**Finding the biaxial strain in the (0001) plane at which Sc2InN3 (P-3m1) reaches a given minimum optical phonon frequency**

The minimum optical phonon frequency of Sc2InN3 (P-3m1) should reach 115.98 cm⁻¹, within 0.80 cm⁻¹. The biaxial strain in the (0001) plane needed for this is found from PBE calculations in VASP 6.6.1. Calculations are available only at the following settings: -2.4, -1.2, 0, +1.2 and +2.4 %.

At +2.4 %, the first run yields 104.59 cm⁻¹. A value that is too low at an extreme setting leaves one direction open. The search moves to +1.2 %, which gives 109.22 cm⁻¹.

A linear estimate from the last two runs points to about −0.6 %. The closest setting available is 0 %, which gives 112.21 cm⁻¹. A straight line through the two latest runs gives about −1.5 %. Rounded to the nearest setting, −1.2 %, the run yields 115.99 cm⁻¹. This is within the tolerance, which ends the search after four runs.